A target electron affinity among films with (001) faces

Which of 16 films with (001) faces comes to an electron affinity of 3.97 eV, within 0.10 eV, is found by calculating the candidates one after another with PBE in GPAW 26.7.0. The table below gives the band gap for each candidate, taken from earlier calculations.

| candidate | crystal structure | film | band gap (eV) |
|---|---|---|---|
| Li2CO3(001) | C2/c | 5.8 Å | 5.28 |
| CsBSe3(001) | P2_1/c | 6.1 Å | 1.55 |
| MgH2(001) | rutile | 6.0 Å | 3.59 |
| TiO2(001) | C2/m | 19.0 Å | 2.50 |
| PbTe(001) | rock salt | 9.8 Å | 0.86 |
| AlPO4(001) | P2_1 | 4.5 Å | 5.50 |
| Ge(001) | diamond | 11.5 Å, H-capped | 0.77 |
| CaWO4(001) | I4_1/a | 8.6 Å | 3.93 |
| TlBr(001) | rock salt | 10.2 Å | 2.57 |
| LaNbO4(001) | I4_1/a | 11.7 Å | 3.89 |
| MgZnO2(001) | I4_1/amd | 6.5 Å | 1.24 |
| SrCaTe2(001) | – | 13 Å, Ca at the surface | 1.91 |
| GeSnO4(001) | P2_1/c | 5.0 Å | 0.93 |
| GaSb(001) | Pa-3 | 7.5 Å | 0.38 |
| NaBiSe2(001) | Fd-3m | 9.1 Å | 1.25 |
| CdSbS2Cl(001) | Pnma | 12.8 Å | 0.91 |

For films with (001) faces, earlier results suggest a useful rule: where the band gap is larger, the electron affinity is mostly smaller. This helps decide which candidate to try.

Starting with CsBSe3(001), we find an electron affinity of 2.94 eV. The result is below the target. Turning to a crystal with a smaller band gap, we pick GaSb(001) (0.38 eV) and get 4.03 eV. This result is within the tolerance, and so this crystal is the answer to the search.